Calculations with PBE in the unnamed code are used to determine the thickness of a film with (11-20) faces at which the ionisation energy of BN (wurtzite) equals 6.705 eV, within 0.003 eV. It is assumed that runs are possible at 5.1, 7.7, 10.2 and 12.8 Å and at no other settings.

At 5.1 Å, the calculation yields 6.564 eV. At the first setting, which lies at one end of those available, the value is too low. It follows that the next candidate is 7.7 Å. This run gives 6.627 eV.

As the previous step was correct in direction but short of the target, the next run is made at 10.2 Å, giving 6.697 eV. A further step in the same direction is needed. At 12.8 Å, the calculation gives 6.705 eV. This is within the tolerance, and the search is ended.